## Dependence of the band gap of Ba2LaRuO6 (P-1) on pressure

The target is a band gap of 0.947 eV for Ba2LaRuO6 (P-1), within 0.006 eV. The corresponding pressure is located by a sequence of r2SCAN calculations in VASP. Within the present scheme, calculations are possible exclusively at 0, 4, 8 and 16 GPa.

At 0 GPa, the first calculation yields 0.976 eV. The search began at an extreme of the available settings. The value obtained there was too high, which leaves only settings on one side. Of these, 4 GPa is taken next and gives 0.944 eV. The result is within the tolerance, so the search is complete after two runs.